# Adjusting pressure to obtain a given change in volume per atom for LaCu2 (P6/mmm)

At which pressure does the change in volume per atom of LaCu2 (P6/mmm) come to -7.4 %, within 0.5 %? I settle this with PBEsol calculations in the unnamed code. My calculations are restricted to the settings 2.5, 5, 7.5 and 10 GPa, so I cannot evaluate any value in between.

My first calculation is at 10 GPa, with a result of -10.6 %. The first run, at the extreme end of the available settings, gave a result that was too low, so only the settings on one side of it remain. I continue with 7.5 GPa, which gives -8.3 %. The last change was correct in direction but insufficient. The run at 2.5 GPa gives -3.2 %. The results at 2.5 GPa and 7.5 GPa bracket the target. Next I take 5 GPa, between the two, with a result of -5.9 %. Between 5 GPa and 7.5 GPa there is no further setting to try, and the target of -7.4 % falls between their results. Neither is within the tolerance. Closest: 7.5 GPa, giving -8.3 %. Linear estimate for the target: about 6.6 GPa.